Aim: a crystal among 10 crystals that contain aluminium with a minimum direct gap of 5.314 eV, within 0.100 eV. Method: PBE in VASP 6.6.1, one candidate at a time. The table below lists the volume per atom of each candidate, taken from earlier calculations.

| candidate | structure | volume per atom (Å³) |
|---|---|---|
| AlInS3 | C2/m | 21.37 |
| SrHfAl2O6 | R32 | 10.48 |
| LaScAl2O6 | Imm2 | 10.53 |
| AlGa2SbP2 | Imm2 | 23.70 |
| YAl4BN6 | P3m1 | 11.00 |
| LuYAl2O6 | R32 | 10.20 |
| Sc3Al2N5 | I4/mmm | 10.49 |
| Al3SbAs2O12 | C2 | 15.16 |
| AlIn3As2P2 | Pmm2 | 26.36 |
| LuAl2BiO6 | R3 | 10.87 |

Earlier results for crystals that contain aluminium show that those with a larger volume per atom mostly have a smaller minimum direct gap. I use this to guide the choice of the next candidate.

My first calculation is for AlIn3As2P2. It gives 0.369 eV. The last value is too low. I continue with LuYAl2O6, whose volume per atom of 10.20 Å³ is smaller, and get 5.265 eV. The result is close enough to 5.314 eV, so this crystal is my answer.